The question here is which of 13 films that contain gallium has an electron affinity of 4.466 eV, within 0.030 eV. I calculated the electron affinity for one candidate at a time with LDA in VASP. Earlier calculations provide the following values of the band gap for the candidates.

```json
[
  {"candidate": "GaIn2As3(100)", "crystal structure": "I-4m2", "film": "4.2 Å", "band gap (eV)": 1.099},
  {"candidate": "AlGaSbAs(11-20)", "crystal structure": "P3m1", "film": "4.1 Å", "band gap (eV)": 1.539},
  {"candidate": "GaB2AsN2(010)", "crystal structure": "Cm", "film": "7.5 Å", "band gap (eV)": 1.029},
  {"candidate": "Al2Ga3N5(110)", "crystal structure": "–", "film": "8 Å, Al at the surface", "band gap (eV)": 1.629},
  {"candidate": "Y2Ga5In3N10(11-20)", "crystal structure": "–", "film": "8 Å, Y at the surface", "band gap (eV)": 1.245},
  {"candidate": "GaInN2(11-20)", "crystal structure": "P3m1", "film": "10.0 Å", "band gap (eV)": 0.777},
  {"candidate": "Ga3AlN4(010)", "crystal structure": "Cm", "film": "7.9 Å", "band gap (eV)": 2.027},
  {"candidate": "Ga5AsP2N2(11-20)", "crystal structure": "R3m", "film": "7.2 Å", "band gap (eV)": 0.997},
  {"candidate": "Al2GaInO6(10-10)", "crystal structure": "P-3m1", "film": "8.2 Å", "band gap (eV)": 1.717},
  {"candidate": "Al2Ga2InP5(100)", "crystal structure": "Imm2", "film": "3.9 Å", "band gap (eV)": 1.595},
  {"candidate": "Ga3As2P(10-10)", "crystal structure": "–", "film": "10 Å, P at the surface", "band gap (eV)": 1.138},
  {"candidate": "Al2Ga2In2SbAs5(11-20)", "crystal structure": "–", "film": "8 Å, Sb at the surface", "band gap (eV)": 0.908},
  {"candidate": "GaIn3Te4(100)", "crystal structure": "I-42m", "film": "4.1 Å", "band gap (eV)": 0.303}
]
```

For films that contain gallium, earlier results indicate that the electron affinity is mostly smaller where the band gap is larger. I chose the candidates accordingly. I began with GaIn3Te4(100), which gave 4.684 eV. As the result was above the target, the next candidate needed a larger band gap. GaInN2(11-20), with 0.777 eV, gave 4.863 eV. GaInN2(11-20) did not follow the expected trend, and its result lies further from the target. Factors other than the band gap evidently play a part. With the result too high, a larger band gap was called for, and Ga3As2P(10-10) (1.138 eV) came next, giving 4.223 eV. I estimated the required band gap at about 1.001 eV with a straight line through the last two points. Ga5AsP2N2(11-20), at 0.997 eV, was the closest match left and gave 4.445 eV. With this result inside the tolerance, this crystal is the one sought, found after four runs.